The aim is to find the strain along [1-100] under uniaxial stress at which the mean nearest-neighbour distance of CrAgS2 (R3m) reaches 2.3662 Å, to within 0.0005 Å. The mean nearest-neighbour distance is calculated with PBEsol in VASP. Calculations are available only at the following settings: -1.5, -0.75, 0, +0.75 and +1.5 %.

Starting at 0 %, the result is 2.3743 Å.

It is known that stretching a crystal usually moves its atoms apart. With the current value too high, the next run therefore uses -0.75 % and returns 2.3700 Å.

A linear estimate based on the last two runs gives about -1.41 %. Taking the nearest available setting, -1.5 %, the result is 2.3660 Å.

As this falls within the tolerance, the search is complete.